This memo reports a search among 13 crystals of three elements for one with a longitudinal speed of sound of 4.827 km/s, to within 0.200 km/s. Candidates are calculated one after another with PET-OMat-S using UPET 0.3.1. Listed below is the mean atomic mass of each candidate, known in advance.

| candidate | structure | mean atomic mass (u) |
|---|---|---|
| Al6CoCu2 | P-3m1 | 39 |
| Si7Sn3C2 | Cm | 48 |
| ScBO3 | R-3c | 21 |
| LuGa2Pt | P4/mmm | 127 |
| ZrTiAl6 | I4mm | 38 |
| Fe3Co4Ni5 | Pmm2 | 58 |
| TmNiAs | half-Heusler | 101 |
| Fe2NiPt | P2/m | 91 |
| In2HgS4 | I-4 | 80 |
| Fe2WB4 | Immm | 48 |
| Li2GdIn | Heusler | 71 |
| CoNi4Si10 | I4/mmm | 38 |
| NbVC2 | Imma | 42 |

Earlier results for crystals of three elements show that those with a higher mean atomic mass mostly have a lower longitudinal speed of sound. This guides the choice of candidates. Starting with ScBO3 gives a longitudinal speed of sound of 8.830 km/s. With the result too high, the search moves to Fe2NiPt, whose mean atomic mass is 91 u, a higher value. It yields 4.800 km/s. At 4.800 km/s, Fe2NiPt satisfies the target in two runs.